The question was at which strain along [100] under uniaxial stress the volume per atom of BaNiSeO (Cmcm) would reach 20.81 Å³, within 0.01 Å³. Calculations with PBE in CP2K 2026.2 were used to answer it. No settings other than -1, -0.5, 0, +0.5 and +1 % could be used for the runs.

A first run was made at 0 %. It gave 20.85 Å³.
The current result was too high. As stretching a crystal usually gives it more volume, the setting was moved to -1 %, where the value came out at 20.77 Å³.
A straight line through the last two runs reached the target at about -0.50 %. The nearest available setting was -0.5 %, which gave 20.81 Å³.
This lay within the tolerance of the target, and the search ended there after three runs.